We sought the strain along [1-100] under uniaxial stress at which the Fermi velocity of AuPd (R-3m) reaches 4.906 ×10⁵ m/s, within 0.009 ×10⁵ m/s, using PBEsol calculations in FLEUR MaX-R8.1. All structures were first relaxed with PBE, a method other than the one used here. Only the settings -1.2, 0, +1.2 and +2.4 % can be computed.

The initial run at 0 % resulted in 4.882 ×10⁵ m/s. The result fell short of the target. A second run at +2.4 % was needed to see which way to move, and it gave 4.722 ×10⁵ m/s. Since the last step led away from the target, the next run was placed at −1.2 % in the opposite direction. It yielded 4.905 ×10⁵ m/s. This meets the tolerance. In total, the search required three runs.

The runs described in this section are listed below in the order of execution.

| strain (%) | mean Fermi velocity (×10⁵ m/s) |
|---|---|
| 0 | 4.882 |
| 2.4 | 4.722 |
| −1.2 | 4.905 |